This search targets a density of 12.86 g/cm³, within 0.40 g/cm³, among 9 crystals that contain tungsten. Each candidate is calculated separately with PBE in VASP. Known values of mean atomic mass for the candidates are as follows.

| candidate | mean atomic mass (u) |
|---|---|
| CsW2C6 (Fd-3m) | 63.63 |
| ZrWO4F2 (Pmmm) | 47.13 |
| Ti3W4 (Fmmm) | 125.57 |
| Ca2WN2 (C2/m) | 58.40 |
| TaW2Mo2 (Fmm2) | 148.11 |
| TaWB4 (P-6m2) | 68.00 |
| HfWO4 (P2_1) | 71.05 |
| WSiO4 (F-43m) | 45.99 |
| HfW2N3 (P-3m1) | 98.03 |

Guided by earlier results for crystals that contain tungsten, in which the density is mostly higher where the mean atomic mass is higher, the search proceeds accordingly.

The first candidate is TaWB4, with a density of 11.84 g/cm³.

This is too low, so a crystal with a higher mean atomic mass follows: HfWO4, with 71.05 u. It gives 10.62 g/cm³.

Against expectation, the value for HfWO4 moved away from the target, showing that mean atomic mass is not all that counts. To raise the result, the search moves to a higher mean atomic mass with Ti3W4 (125.57 u), which gives 12.73 g/cm³.

This crystal meets the target of 12.86 g/cm³ within the tolerance, so the search stops here.